## Solving for the thickness of a film with (101) faces at which Zr2Ni (I4/mcm) reaches a target mean nearest-neighbour distance

We seek the thickness of a film with (101) faces at which Zr2Ni (I4/mcm) has a mean nearest-neighbour distance of 2.6089 Å, within 0.0060 Å. The calculations use PBEsol in VASP. Only the following settings can be computed: 4, 6, 8 and 10 Å.

We start at 6 Å. The result is 2.5873 Å.

This is too low. One run does not show which way to go. A second run at 8 Å gives 2.5892 Å.

Right direction, too small a step. The next run goes further, to 10 Å. It returns 2.6077 Å.

This is within the tolerance. The search ends.